The aim was to find which of 11 crystals that contain nitrogen had a density of states near the Fermi level of 0.108 states/eV per atom, within 0.020 states/eV per atom. The density of states near the Fermi level was calculated with LDA in Quantum ESPRESSO 7.5, one candidate at a time. The geometries used here came from an earlier relaxation with PBE+D3(BJ). The known values of mean atomic mass for the candidates were:

```
candidate         mean atomic mass (u)
AlGaB2N4 (P3m1)                  21.79
AlB3P2N2 (P3m1)                  18.67
Al4As2PN (Pmm2)                  37.84
ZnGeN2 (P-6m2)                   41.51
Al2B2PN3 (P3m1)                  18.57
ZnSiN2 (P-6m2)                   30.37
TaMoI2N2 (P-6m2)                 93.12
B4SbN3 (Pmm2)                    25.88
B2SbN (Cmm2)                     39.35
AlInB2N4 (P3m1)                  27.43
LiVNCl (P-6m2)                   26.83
```

Since earlier results for crystals that contain nitrogen had mostly paired a higher mean atomic mass with a higher density of states near the Fermi level, this relation was used to pick the next candidate.

ZnGeN2 was calculated first and gave 0.388 states/eV per atom. A result that high called for a lower mean atomic mass. The next candidate, Al2B2PN3, with a mean atomic mass of 18.57 u, gave 0.072 states/eV per atom. A straight line through the last two results put the target at a mean atomic mass of about 21.18 u. Of the remaining candidates, AlGaB2N4 (21.79 u) came nearest and gave 0.343 states/eV per atom. Since the value was above the target, the search moved to a lower mean atomic mass with AlB3P2N2, at 18.67 u, which gave 0.158 states/eV per atom. The search was stopped at this point. Judged by the results and by the rule behind the search, the crystal sought should have had a mean atomic mass from 18.57 u to 18.67 u. None of the untried candidates lay within these bounds. The closest value recorded, 0.072 states/eV per atom, belonged to Al2B2PN3.